Target: a mean nearest-neighbour distance of 2.715 Å (tolerance 0.003 Å) for NbW3 (P4/mmm), adjusted through the shear strain between [100] and [001]. Method: PET-OMAD-S, UPET 0.3.1. Within this data set, the setting takes the values 0, +1.5, +3 and +4.5 % only.

The initial calculation at +1.5 % yields 2.736 Å. The value is too high. To determine the direction of change, a second run at 0 % was made, which gives 2.755 Å. From a straight line through the previous two runs, the target is expected at about +3.2 %. The next run was therefore made at +3 % and gives 2.716 Å. The deviation from the target of 2.715 Å is within the tolerance, and the search ends after three runs.